Task: find the biaxial strain in the (0001) plane at which the density of Mo4Te3Se4S (P3m1) reaches 7.07 g/cm³, within 0.02 g/cm³. Calculations with PET-OMat-S+D3(BJ) in UPET answer this. At 0, +1, +2 and +3 % a run is possible, and at no other setting.

Run one: 0 %, giving 7.34 g/cm³. The value so far is too high. Since stretching a crystal usually lowers its density, the next setting is +2 %. It gives 7.13 g/cm³. Drawing a straight line through the last two results puts the target at about +2.6 %. The run at +3 %, the nearest setting, gives 7.03 g/cm³. With +2 % and +3 % adjacent and the target of 7.07 g/cm³ between their results, the search can go no further. Each misses the tolerance. The closer one is +3 %, giving 7.03 g/cm³. A line through both results meets the target at about +2.6 %.